Among 12 crystals of space group Cm that contain oxygen, we look for one whose band gap equals 4.2 eV within 0.1 eV. SIESTA calculates the band gap at the PBEsol level for one candidate at a time. These calculations use structures previously relaxed with PBE. We have the mean atomic mass for all candidates in advance, as listed here.

```
candidate   mean atomic mass (u)
ScAlGaInO6                  35.2
Al3In2CuO8                  35.9
Ga2SiGeO7                   32.0
Al2SiGeO7                   24.2
AlGa2InO6                   37.7
ScAl3O6                     22.2
Lu4S5O                      87.6
ZnSnBi2O6                   69.8
NiSnBi2O6                   69.1
Ta2O5                       63.1
In2SiGeO7                   40.2
Ga3InO6                     42.0
```

Earlier results for crystals of space group Cm that contain oxygen show that a higher mean atomic mass mostly goes with a smaller band gap. This guides the choice of the next candidate.

The search begins with Lu4S5O. Its band gap comes out at 1.7 eV. The result falls short of the target. We move to a lower mean atomic mass and take Ga3InO6 (42.0 u), which yields 1.2 eV. Ga3InO6 breaks the rule of thumb and moves the value away from the target. Other factors besides mean atomic mass clearly matter, so the search proceeds. To raise the value, we pick a crystal with a lower mean atomic mass, ScAl3O6 at 22.2 u. It gives 4.2 eV. That result matches the target within the tolerance, and this crystal is the one the search looks for.